# Searching crystals that contain strontium for a target maximum zone-centre phonon frequency without LO shift

Here the task is to find, among 8 crystals that contain strontium, a crystal with a maximum zone-centre phonon frequency without LO shift of 304.58 cm⁻¹, within 20.00 cm⁻¹. The maximum zone-centre phonon frequency without LO shift is calculated in VASP with PBEsol, candidate by candidate.

Previous calculations provide the volume per atom for all candidates.

```
candidate           volume per atom (Å³)
Sr2MgS3 (P-3m1)                   23.357
SrLaGaO4 (I4mm)                   13.161
SrPbO2 (Pma2)                     17.379
SrAg2S2 (P-3m1)                   21.284
Sr2Cu2SeSF2 (P4mm)                16.996
SrRu2O6 (P-31m)                   13.480
SrSn2P2 (P-3m1)                   26.156
SrZrO3 (Pnma)                     13.714
```

Among crystals that contain strontium, a larger volume per atom has mostly gone together with a lower maximum zone-centre phonon frequency without LO shift in earlier results, and the choice of candidates follows this trend.

First, SrZrO3 is calculated. Its maximum zone-centre phonon frequency without LO shift comes out as 777.49 cm⁻¹.

To bring the value down, a crystal with a larger volume per atom is needed. Sr2MgS3, with 23.357 Å³, gives 311.45 cm⁻¹.

This crystal is therefore the one sought, and the search ends.